# Search for the pressure that gives Ga4In4Se7S (P3m1) a target volume per atom

The pressure is to be found at which Ga4In4Se7S (P3m1) has a volume per atom of 23.1 Å³, within 0.2 Å³. Calculations are done with LDA in VASP 6.6.1. Runs are restricted to the settings 0, 2, 4 and 8 GPa.

The first run is made at 0 GPa. Result: 25.2 Å³.

The value so far is too high. Since pressure lowers the volume per atom, 4 GPa was run next. It gave 23.0 Å³. This is within the tolerance of the target, and the search ends.